Calculations with PBE, performed in VASP 6.6.1, are used to find the pressure that brings the lattice parameter a of Ta2O5 (I4/mmm) to 5.283 Å within 0.001 Å. Only the settings 0, 1.5, 3, 4.5 and 6 GPa could be sampled in the runs.

The search is started at 3 GPa, which yields 5.276 Å.

Because pressure usually shortens the lattice parameters, and the current value is too low, the search was moved to 1.5 GPa. There, 5.283 Å was obtained. This result meets the target within the tolerance. The search was accordingly concluded, two runs having been made in all.